Finding a crystal with the wanted electron affinity among films that contain carbon

This page follows a search among 13 films that contain carbon for an electron affinity of 1.83 eV, within 0.10 eV. Each candidate gets its own PBEsol calculation in Quantum ESPRESSO. Earlier calculations give the band gap for every candidate, as the following table shows.

```
candidate       crystal structure    film  band gap (eV)
Al2CO(11-20)                P-6m2   8.6 Å          2.262
VInC2(10-10)               P6_3mc   5.9 Å          0.241
Zr4As4C(100)               I4/mmm   9.3 Å          0.286
MgCd2C3N6(010)               C2/m  15.5 Å          2.298
LiHC2O2(010)                  P-1   9.4 Å          2.951
In2CS(11-20)                  R3m   7.6 Å          0.583
BaCSNCl(010)               P2_1/m   9.2 Å          3.964
CdCN2(110)                  I-42d  10.3 Å          2.201
KCSN(010)                    Pbcm   6.6 Å          4.322
NbSi3C4(11-20)               P3m1   6.3 Å          0.292
KLaC2O6(010)                   Cm   5.2 Å          4.197
Al4CO4(010)                Cmc2_1   8.6 Å          0.576
Si2GeC(010)                    Cm   6.8 Å          0.309
```

Among films that contain carbon, a larger band gap mostly goes with a smaller electron affinity, according to earlier results. This guides which candidate we try. We start with In2CS(11-20), which gives 4.38 eV. We need a lower result, so we take BaCSNCl(010), with a larger band gap of 3.964 eV. The calculation gives 1.76 eV. That makes this crystal the one we want, and we stop here.